## Finding the strain along [11-20] under uniaxial stress at which ZrNbN2 (P-6m2) reaches a given minimum optical phonon frequency

For ZrNbN2 (P-6m2), the strain along [11-20] under uniaxial stress was sought at which the minimum optical phonon frequency equalled 153.27 cm⁻¹ to within 1.00 cm⁻¹. The runs used PET-OMat-S in UPET. The set of settings at which runs could be made was restricted to 0, +1.5, +3 and +4.5 %.

A first calculation was made at 0 %. The result was 160.15 cm⁻¹.

A value that was too high came from the first run, which had used the setting at the end of the range. The search therefore continued with +1.5 % on the only side left, and this run gave 153.65 cm⁻¹. The result lay close enough to the target of 153.27 cm⁻¹, so the search stopped here.